**Controlling the lattice thermal conductivity at 300 K of LiCoO2 (R-3m) through the biaxial strain in the (0001) plane**

The aim was to find the biaxial strain in the (0001) plane at which the lattice thermal conductivity at 300 K of LiCoO2 (R-3m) reached 33.6 W/(m K) within 0.6 W/(m K). This was determined from PBEsol calculations in VASP 6.6.1. The grid of settings comprised -1.2, 0, +1.2 and +2.4 % only.

A first calculation was made at 0 % and gave 29.3 W/(m K). The value was too low. To establish which way to proceed, a second run was carried out at +2.4 %, with the result 20.8 W/(m K).

According to a linear estimate based on the last two runs, the target lay at about −1.2 %. The next run was therefore made at −1.2 %, giving 33.4 W/(m K). The value was within the tolerance, and the search was complete after three runs.